Screening point defects in crystals that contain scandium for a target defect formation energy

There are 10 point defects in crystals that contain scandium. We need one with a defect formation energy of 14.82 eV within 0.50 eV. Each candidate is run separately with PET-OMat-S in UPET 0.3.1.

The candidates and their outward shift of the neighbours, as found in earlier calculations, are as follows.

```json
[
  {"candidate": "ScZrGa2Ge2", "crystal structure": "Amm2", "defect": "Ga vacancy (site 1 of 2), cell of 35 atoms", "mean outward shift of neighbours (Å)": -0.1},
  {"candidate": "ScAlGaInN4", "crystal structure": "P2/m", "defect": "Sc-on-In antisite, cell of 32 atoms", "mean outward shift of neighbours (Å)": 0.0},
  {"candidate": "Sc2InN3", "crystal structure": "Immm", "defect": "Sc-on-In antisite, cell of 30 atoms", "mean outward shift of neighbours (Å)": -0.1},
  {"candidate": "YScSi2O7", "crystal structure": "C2", "defect": "Si vacancy, cell of 32 atoms", "mean outward shift of neighbours (Å)": 0.3},
  {"candidate": "ScAlSb2", "crystal structure": "R3m", "defect": "Al vacancy, cell of 27 atoms", "mean outward shift of neighbours (Å)": -0.1},
  {"candidate": "Sc7AlN8", "crystal structure": "P2/m", "defect": "N vacancy (site 1 of 4), cell of 31 atoms", "mean outward shift of neighbours (Å)": 0.1},
  {"candidate": "Sc2AlN3", "crystal structure": "P-3m1", "defect": "Al vacancy, cell of 23 atoms", "mean outward shift of neighbours (Å)": 0.1},
  {"candidate": "Sc8N5", "crystal structure": "R-3m", "defect": "Sc vacancy (site 1 of 4), cell of 51 atoms", "mean outward shift of neighbours (Å)": 0.1},
  {"candidate": "YSc2Al2InN6", "crystal structure": "P1", "defect": "In-on-Sc antisite (site 1 of 2), cell of 36 atoms", "mean outward shift of neighbours (Å)": 0.1},
  {"candidate": "Sc2Te2Se", "crystal structure": "–", "defect": "Se-on-Te antisite (6-fold site), sheet, cell of 35 atoms", "mean outward shift of neighbours (Å)": -0.1}
]
```

The choice follows a trend seen in earlier results. For point defects in crystals that contain scandium, those with a larger outward shift of the neighbours mostly have a higher defect formation energy.

Start: the Sc-on-In antisite in ScAlGaInN4, with a defect formation energy of -4.65 eV.

Too low. We choose the N vacancy in Sc7AlN8, with a larger outward shift of the neighbours of 0.1 Å. It gives 3.73 eV.

Too low, so we look for a larger outward shift of the neighbours. The Si vacancy in YScSi2O7 has 0.3 Å. It gives 14.75 eV.

This crystal fits the target 14.82 eV. The search ends here, after three runs.